Sn3N4 (P6_3/m): finding the strain along [0001] under uniaxial stress that gives the wanted uniaxial stress

This entry records a search over strain along [0001] under uniaxial stress for Sn3N4 (P6_3/m). The target is a uniaxial stress of -0.89 GPa, within 0.20 GPa, and each run is a CHGNet 0.3.0 calculation in the chgnet package. The available runs cover -2, -1, +1 and +2 % and nothing in between.

Starting at +1 %, I obtain 0.85 GPa. With the value too high, I used what is known from physics: more stretching needs more tensile stress. That pointed me to -1 %, and the run gave -0.94 GPa. That is close enough, so no further runs were needed. An interpolation between the runs puts exactly -0.89 GPa at about -0.94 %.